For RbBr (rock salt) I wanted the pressure at which the mean nearest-neighbour distance reaches 3.2751 Å, within 0.0070 Å. I searched for it with r2SCAN calculations in VASP. The available settings are 0, 1, 2, 3 and 4 GPa. No runs are possible between or beyond these values.

At 0 GPa, the first run gave 3.4632 Å. The value so far is too high. Since pressure usually brings the atoms closer together, I moved to 2 GPa, which gave 3.3409 Å. Drawing a straight line through the last two results, I expected the target near 3.1 GPa. The closest setting I could use was 3 GPa, which gave 3.2980 Å. The last two runs put the target at about 3.5 GPa on a straight line. At 4 GPa, the nearest available setting, I got 3.2618 Å. This search ended without a match. 3 GPa and 4 GPa are next to each other among the available settings, and their results enclose 3.2751 Å, yet both fall outside the tolerance. I record 4 GPa as the closest, with 3.2618 Å. Interpolating linearly between them puts the target at about 3.6 GPa.